The task for ScB2 (P6/mmm) is to find the share of Sc replaced by Y that brings its density to 4.1 g/cm³, within 0.1 g/cm³, using MACE-MPA-0 calculations in MACE. Of all possible settings, only 0, 25, 50, 75 and 100 % can be used in a run.

First run at 50 %: 4.5 g/cm³.

The value lies above the target. Since one run cannot tell which direction helps, a second is made at 25 %, with 4.1 g/cm³.

This meets the tolerance. Search finished.